The Debye temperature is to be 378 K, within 20 K, for one of 14 crystals of three elements. Candidates are calculated singly with optPBE-vdW, using VASP 6.6.1. The candidates and their volumes per atom, as found in earlier calculations, are given in the table.

```
candidate	volume per atom (Å³)
CuScO2 (R-3m)	13.152
NaAlTe2 (I-42d)	34.542
Mg2TaN3 (C2/m)	10.605
InAuPd2 (P4/mmm)	17.345
CaPb3F8 (Pm-3m)	16.924
NbAlO4 (P2_12_12)	10.446
SrAgO2 (P4/mmm)	15.354
AlAuTe2 (I-42d)	31.254
InCuO2 (R-3m)	14.351
InCu2Au (P4/mmm)	16.181
Ca3PbF8 (Pm-3m)	14.951
BaSiO3 (cubic perovskite)	11.237
ZnBeTe2 (P3m1)	26.438
InNi2Au (P4/mmm)	15.078
```

We are guided by earlier results for crystals of three elements: where the volume per atom is larger, the Debye temperature is mostly lower.

1. Starting with ZnBeTe2, the calculated Debye temperature is 256 K.
2. Too low, so InAuPd2 is tried next, with its smaller volume per atom of 17.345 Å³. Result: 255 K.
3. InAuPd2 does not follow the rule of thumb: its result lies further from the target. Other factors besides the volume per atom matter, and we continue. Since the value falls short of the target, we choose a smaller volume per atom: CuScO2 (13.152 Å³), which gives 454 K.
4. Linearly, the target corresponds to a volume per atom of about 14.753 Å³. Among the remaining crystals, Ca3PbF8, with 14.951 Å³, is nearest. It gives 367 K.

That matches the target within the tolerance, and the search is complete after four runs.